At which biaxial strain in the (001) plane does the maximum zone-centre phonon frequency without LO shift of TaNbP2 (Pc) reach 436.2 cm⁻¹, within 2.0 cm⁻¹? PBEsol calculations in the unnamed code are used to find out. Calculations are available only at -2, -1, 0, +1 and +2 %.

The first run, at 0 %, gives 413.9 cm⁻¹. This is too low, and one run does not show which way to go. A second run at −1 % gives 424.4 cm⁻¹. A straight line through the last two runs reaches the target at about −2.1 %. The nearest available setting is −2 %, which gives 435.2 cm⁻¹. The tolerance is met, and the search concludes.